**Finding the shear strain between [110] and [001] that gives MgO (rock salt) a chosen minimum direct gap**

The aim is to find the shear strain between [110] and [001] at which MgO (rock salt) has a minimum direct gap of 6.33 eV, within 0.01 eV. The runs were made with HSE06 in VASP 6.6.1. For this question the available settings are 0, +1.8, +3.6 and +5.4 %. No other values can be computed.

A first run is made at +1.8 %. It gives 6.49 eV.

With the result too high and only one point so far, a second run at +5.4 % is needed. It yields 6.33 eV.

With 6.33 eV at +5.4 %, the target is reached. In total, two runs were made.